Locating the share of O replaced by N that yields a desired lattice parameter b for SiO2 (C2)

For SiO2 (C2), we vary the share of O replaced by N until the lattice parameter b matches 7.650 Å to within 0.001 Å, calculated with PBEsol in Quantum ESPRESSO. Calculations are available only at 0, 4.17, 6.25 and 12.5 %.

The search begins at 6.25 %, with a result of 7.647 Å. Too low, but a single point leaves the direction open, so a second run follows at 4.17 %. It yields 7.650 Å. The search is complete after two runs, since this value matches the target within the tolerance.